### Matching a wanted ionisation energy within films with (111) faces

We search 15 films with (111) faces for an ionisation energy of 2.89 eV, within 0.20 eV, calculating one candidate at a time with r2SCAN in VASP.

Earlier calculations give the band gap of each candidate:

| candidate | crystal structure | film | band gap (eV) |
|---|---|---|---|
| Cs2TeCl6(111) | Fm-3m | 6.0 Å | 3.05 |
| Rb2TeCl6(111) | Fm-3m | 12.2 Å | 2.87 |
| Mg2Ge(111) | antifluorite | 11.0 Å | 0.82 |
| Li2Se(111) | antifluorite | 17.2 Å | 3.68 |
| Ba2Si(111) | antifluorite | 13.9 Å | 0.43 |
| Li2O(111) | antifluorite | 10.5 Å | 3.44 |
| Ca2Si(111) | antifluorite | 4.1 Å | 0.88 |
| C(111) | diamond | 22.6 Å, H-capped | 2.97 |
| SrF2(111) | fluorite | 13.2 Å | 7.23 |
| Sn(111) | diamond | 3.8 Å, H-capped | 0.87 |
| Cs2SnCl6(111) | Fm-3m | 6.0 Å | 3.53 |
| Cs2SnBr6(111) | Fm-3m | 6.2 Å | 2.26 |
| Rb2S(111) | antifluorite | 4.5 Å | 2.10 |
| K2S(111) | antifluorite | 12.9 Å | 2.56 |
| Si3H(111) | – | 9 Å, H-capped, H at the surface | 1.34 |

Among films with (111) faces, a larger band gap has mostly gone with a higher ionisation energy in earlier results, and the search uses this.

1. The first candidate is C(111), with an ionisation energy of 3.40 eV.
2. The result is above the target. We turn to K2S(111), whose band gap is smaller at 2.56 eV, and obtain 3.33 eV.
3. Too high. The next candidate should have a smaller band gap, so we take Rb2S(111) (2.10 eV). Its result is 2.96 eV.

This crystal is therefore the one sought, and the search ends after three runs.